For Al3InN4 (P3m1), the biaxial strain in the (0001) plane was sought at which the in-plane stress equals 6.9 GPa to within 0.8 GPa, using UPET with PET-MAD-S 1.6. Runs can be carried out at -2, -1, +1 and +2 % and at no other settings.

Starting at −2 % gave −8.2 GPa. Because more stretching needs more tensile stress, a result that is too low indicates on which side the next setting lies. −1 % was therefore run, giving −4.0 GPa. Joining the last two results by a straight line puts the target at roughly +1.6 %. At +2 %, the nearest available setting, the result was 7.1 GPa. This lies within the tolerance, and the search was completed.